### Setting the minimum optical phonon frequency of KMgF3 (cubic perovskite) by varying the biaxial strain in the (001) plane

The question is which biaxial strain in the (001) plane gives KMgF3 (cubic perovskite) a minimum optical phonon frequency of 137.45 cm⁻¹, with a tolerance of 0.80 cm⁻¹. PBEsol calculations in VASP settle it. The available settings are -1.6, -0.8, 0, +0.8 and +1.6 %. No other setting can be run.

First, +0.8 %: the run gives 142.34 cm⁻¹. That is too high, and one run does not show which way to go, so a second run follows at -0.8 %. It gives 150.44 cm⁻¹. The last two runs, joined by a straight line, point to about +1.77 %. At +1.6 %, the nearest available setting, the result is 136.95 cm⁻¹. Since the result is within the tolerance, the search ends.